## The pressure at which Ga2AsP (R3m) reaches the wanted band gap

We looked for the pressure that brings the band gap of Ga2AsP (R3m) to 1.89 eV, with a tolerance of 0.01 eV, using GLLB-SC in GPAW. The geometries were relaxed first, using r2SCAN, and then kept fixed for these calculations. Only the settings 0, 0.5, 1, 1.5 and 2 GPa were possible for the runs.

At 1.5 GPa, the result is 1.93 eV.

This is too high, and one run cannot tell us which way to go, so we tried 0.5 GPa next. It gives 1.84 eV.

A linear estimate based on the last two runs gives about 1.06 GPa. We ran 1 GPa, as close to that as possible, and obtained 1.89 eV.

This meets the target of 1.89 eV within the tolerance, which ends the search.